## Thickness of a film with (11-20) faces needed for a chosen mean nearest-neighbour distance in MgZnSeS (P3m1)

At which thickness of a film with (11-20) faces does the mean nearest-neighbour distance of MgZnSeS (P3m1) reach 2.3360 Å, within 0.0020 Å? Calculations with PBE in Quantum ESPRESSO are used to find out. Runs can be done only at 4.1, 6.1, 8.1 and 10.1 Å, and at no other settings.

At 10.1 Å, the first result is 2.3816 Å.

Run one used an extreme setting, and its value was too high. That leaves settings on one side only, and 8.1 Å comes next, giving 2.3722 Å.

Still not far enough, although the direction was right. At 6.1 Å, the result is 2.3671 Å.

Right direction, but still short of the target. The next run is further along, at 4.1 Å, and gives 2.3352 Å.

That falls within tolerance, which finishes the search in four runs.